# Screening crystals of space group Pmmn for a target density

This entry searches 15 crystals of space group Pmmn for a density of 6.2 g/cm³ within 0.2 g/cm³, calculating one candidate at a time by PBE in Quantum ESPRESSO 7.5. Known beforehand is the mean atomic mass of each candidate. It is listed here.

```
candidate  mean atomic mass (u)
YScN2                      40.5
Ta2O5                      63.1
NiSi                       43.4
RbNa2BO3                   27.2
TiNb                       70.4
Hf2CN                      95.7
ZnCu2O3                    40.1
HfTiGe2                    92.9
FeNi3                      58.0
ZrHfO4                     55.6
CaCdF4                     38.1
ScAlN2                     25.0
Ag3Sn                     110.6
Nb3CN2                     53.1
WMoSi4                     65.4
```

In earlier results for crystals of space group Pmmn, crystals with a higher mean atomic mass mostly had a higher density. I rely on this when picking the next candidate.

Beginning with HfTiGe2, I get 8.7 g/cm³. Since the result lies above the target, I choose a candidate with a lower mean atomic mass. It is WMoSi4 (65.4 u), and the result is 8.0 g/cm³. To bring the value down I take NiSi, whose mean atomic mass of 43.4 u is lower. It yields 6.2 g/cm³. The search is complete after three runs, since this is the crystal sought.